Choice of biaxial strain in the (0001) plane for a target in-plane stress in ZnCd3S4 (P3m1)

Problem: at which biaxial strain in the (0001) plane does the in-plane stress of ZnCd3S4 (P3m1) reach −1.3 GPa, within 0.2 GPa? Calculations with PET-OMAD-S in UPET answer this. Runs can be carried out at -2.4, -1.2, +1.2 and +2.4 % and at no other setting.

A first calculation at −2.4 % returns −2.5 GPa. The current result is too low. It is known that more stretching needs more tensile stress. The search therefore moves to +1.2 %, which yields 1.1 GPa.

From the last two runs, a straight line puts the target near −1.2 %. Taking the closest setting, −1.2 %, gives −1.2 GPa. This meets the target −1.3 GPa within the tolerance. The search ends, having taken three runs.